# Tuning the volume per atom of TiSi2 (Fddd) by uniaxial strain along z

At which uniaxial strain along z does the volume per atom of TiSi2 (Fddd) come to 14.11 Å³, within 0.01 Å³? Calculations with r2SCAN in the unnamed code answer this. Runs are available only at the following settings: -0.66, 0, +0.8 and +1.07 %.

The first run, at 0 %, gives 13.96 Å³. So far the result is too low. It is known that stretching a crystal usually gives it more volume, which points the search toward +0.8 %. That run gives 14.07 Å³.

From a straight line through the two latest results, the target should be reached at roughly +1.09 %. At +1.07 %, the nearest setting available, the result is 14.11 Å³. This is close enough to 14.11 Å³, so no further runs are needed.

For reference, here are all the runs described above, in the order they were carried out.

| strain (%) | volume per atom (Å³) |
|---|---|
| 0 | 13.96 |
| 0.8 | 14.07 |
| 1.07 | 14.11 |